## Finding the pressure that gives ZrHfV2Si4 (Pmm2) a chosen lattice parameter c

The question here is at which pressure the lattice parameter c of ZrHfV2Si4 (Pmm2) reaches 4.697 Å, within 0.006 Å. I answered it with PBEsol calculations in VASP 6.6.1. The set of possible settings is 0, 2.5, 5 and 10 GPa, and no others can be run.

The first calculation is at 0 GPa. The result is 4.767 Å. So far the result is too high. Since pressure usually shortens the lattice parameters, the next setting should be 5 GPa. The run with 5 GPa gives 4.698 Å. This result is within the tolerance of the target. The search ends here.